Tuning the mean nearest-neighbour distance of YAs (rock salt) by share of As replaced by P

The question is at which share of As replaced by P the mean nearest-neighbour distance of YAs (rock salt) reaches 2.8477 Å, within 0.0040 Å. Calculations with LDA in Quantum ESPRESSO 7.5 answer it. Runs are available only at 0, 25, 50, 75 and 100 %.

The first setting is 25 %. It gives 2.8324 Å. The result is too low. To learn the direction, a second run is made at 75 %. It gives 2.7968 Å. The last two runs, joined by a straight line, point to about 4 %. The next run is at 0 %, the nearest setting. It gives 2.8497 Å. This meets the target. At 0 %, the value is 2.8497 Å.

Each run described above appears in the table below. The order is the order of computation.

| share replaced (%) | mean nearest-neighbour distance (Å) |
|---|---|
| 25 | 2.8324 |
| 75 | 2.7968 |
| 0 | 2.8497 |